## Finding the share of N replaced by S at which TaNbN2 (P-3m1) reaches a target density of states near the Fermi level

To find the share of N replaced by S at which the density of states near the Fermi level of TaNbN2 (P-3m1) is 0.282 states/eV per atom, within 0.006 states/eV per atom, I ran a series of calculations with PBEsol in VASP 6.6.1. The settings open to us are 0, 5.56, 12.5 and 25 %, and no other values can be run.

The first run, at 25 %, gave 0.418 states/eV per atom. With the first run at the very end of the range and its value too high, there was just one direction left to go. 12.5 % came next and gave 0.326 states/eV per atom.

On a straight line through the previous two points the target falls at about 6.5 %. Taking the nearest setting, 5.56 %, gave 0.298 states/eV per atom. Drawing a straight line through the last two results puts the target at roughly 1.6 %. The closest setting I could use was 0 %, and there the result was 0.284 states/eV per atom. Since this lies within the tolerance, the search was complete after four runs.